At which strain along [001] under uniaxial stress does the Fermi velocity of HfCrFe2 (P4/mmm) reach 1.986 ×10⁵ m/s, within 0.020 ×10⁵ m/s? Calculations with LDA in FLEUR answer this. All structures come from an earlier relaxation with PBEsol. Only the values -3.6, -2.4, -1.2 and 0 % can be sampled in the calculations.

We start at 0 %. The result is 2.175 ×10⁵ m/s. Run one used the outermost setting, and the value came out too high. The remaining settings are all on one side. The search moved to -2.4 %. This run gave 1.988 ×10⁵ m/s. This result lies close enough to the target of 1.986 ×10⁵ m/s. The search stops after two runs.